We have 13 crystals of four elements and want one whose minimum direct gap is 3.823 eV, give or take 0.100 eV. The minimum direct gap is calculated with the unnamed code at the r2SCAN+rVV10 level, one crystal at a time. The table below lists the mean nearest-neighbour distance of each candidate, taken from earlier calculations.

| candidate | structure | mean nearest-neighbour distance (Å) |
|---|---|---|
| Ca2NbBiO6 | Pmm2 | 2.046 |
| RbY2CuS4 | Cmcm | 2.586 |
| Pb4Te2SeS | Pm | 2.953 |
| HfGe2SnO6 | P4/mmm | 2.171 |
| BaHfAl2O6 | R32 | 1.988 |
| Ba2ZrTiO6 | Amm2 | 2.126 |
| Ba2TaBiO6 | Fm-3m | 2.225 |
| HfTiPb2O6 | P4/mmm | 2.147 |
| Bi2Sb2Te3S3 | Pm | 2.781 |
| ScPbAsBr2 | P-6m2 | 2.863 |
| Ga2GeSb2S7 | P3m1 | 2.554 |
| LiMoBiO6 | Imma | 1.998 |
| Sr2ZrHfO6 | P4mm | 2.194 |

Earlier results for crystals of four elements show that those with a larger mean nearest-neighbour distance mostly have a smaller minimum direct gap. We use this to guide our choice. The first candidate is HfGe2SnO6. Its minimum direct gap comes out as 1.980 eV. We are below the target, so we go to BaHfAl2O6, whose mean nearest-neighbour distance is smaller at 1.988 Å. This gives 3.819 eV. That falls within the tolerance, so the search among the crystals is complete.